Finding the biaxial strain in the (010) plane at which Ba3HfTi2O9 (Amm2) reaches a target density

At which biaxial strain in the (010) plane does the density of Ba3HfTi2O9 (Amm2) reach 6.970 g/cm³, within 0.010 g/cm³? This question is answered by calculations with PBEsol in VASP. Runs are available at -2.25, -1.5, -0.75 and 0 % and at no other settings.

The run at 0 % serves as a starting point and gives 6.893 g/cm³. The value obtained so far is too low. Since stretching a crystal usually lowers its density, the next run uses −1.5 %, which gives 7.043 g/cm³.

A linear estimate from the last two runs places the target near −0.77 %. We therefore run at −0.75 %, the closest setting available, and obtain 6.968 g/cm³. The result falls within the tolerance, and the search stops after three runs.